**Steering HfTaMoC3 (P3m1) towards a target mean nearest-neighbour distance through the shear strain between [1-100] and [11-20]**

We set out to find which shear strain between [1-100] and [11-20] gives HfTaMoC3 (P3m1) a mean nearest-neighbour distance of 2.1851 Å, within 0.0010 Å, by calculating with PBEsol in GPAW. Only certain settings are open to the calculations here, namely 0, +1.5, +3 and +4.5 %.

We begin at 0 %, which yields 2.2132 Å. The search began at an extreme setting, and the result came out too high. That leaves settings on one side only. Trying +3 % next gives 2.1941 Å. A linear estimate from the last two runs points to roughly +4.4 %, so the next run is at +4.5 %, the nearest available, giving 2.1846 Å. That is within the tolerance, so the search stops here.